Question: for which strain along [100] under uniaxial stress is the uniaxial stress of AlGa5As3P3 (Cm) equal to -1.739 GPa, within 0.200 GPa? I settle it with calculations at the PET-OMat-S level in UPET 0.3.1. Only the following settings can be computed: -2, -1, +1 and +2 %.

The first run, at +1 %, gives 0.850 GPa. The result is too high. I know that more stretching needs more tensile stress, so the next setting is -2 %. It gives -1.609 GPa. I am now within the tolerance of the target and stop after two runs.